**Finding the strain along [110] under uniaxial stress at which Sr2ZrTiO6 (I4/m) reaches a target mean nearest-neighbour distance**

The question: at which strain along [110] under uniaxial stress does the mean nearest-neighbour distance of Sr2ZrTiO6 (I4/m) reach 2.0842 Å, within 0.0007 Å? We answer it with PET-MAD-S 1.6+D3(BJ) calculations in UPET 0.3.1. Runs are possible only at -2.25, -1.5, -0.75 and 0 %.

We start at 0 %. The result is 2.0981 Å.
We try -0.75 % next, because the value is too high and stretching a crystal usually moves its atoms apart. The run gives 2.0933 Å.
From the last two runs, a linear estimate gives about -2.17 %. The closest setting we can use is -2.25 %. This gives 2.0839 Å.
The tolerance is met, and no further run is needed.